## Screening crystals that contain selenium for a target band gap

The candidates are 13 crystals that contain selenium. The goal is a band gap of 2.68 eV, within 0.09 eV. Each candidate is calculated separately with PBE in GPAW 26.7.0. Before these calculations, the structures had been relaxed with PBEsol.

For all candidates, the mean atomic mass is known in advance. It is listed in the following table.

| candidate | structure | mean atomic mass (u) |
|---|---|---|
| ZnBeSe2 | P3m1 | 58.1 |
| Zn2Be2Te2SeS | P3m1 | 64.4 |
| Ta3NbSe10 | Cm | 101.8 |
| Mg2SeS | P3m1 | 39.9 |
| MgCdSe2 | Amm2 | 73.7 |
| Rb2TeSe4 | C2/m | 87.8 |
| Cd4Te3Se | P-43m | 113.9 |
| Na2Se | antifluorite | 41.7 |
| TaCu2AgSe4 | P-42m | 91.5 |
| Hg3Te2Se | P3m1 | 156.0 |
| GaAgSe2 | I-42d | 83.9 |
| Au2HgSnSe4 | I-42m | 128.6 |
| HgPbSe2 | P3m1 | 141.4 |

Among crystals that contain selenium, a higher mean atomic mass mostly goes with a smaller band gap. The search uses this to choose the next candidate. Candidate one is MgCdSe2. It yields 1.42 eV. The result lies below the target. The search moves to a lower mean atomic mass. The next candidate is Mg2SeS, with 39.9 u. It yields 2.72 eV. This crystal meets the tolerance. The search among candidates is complete.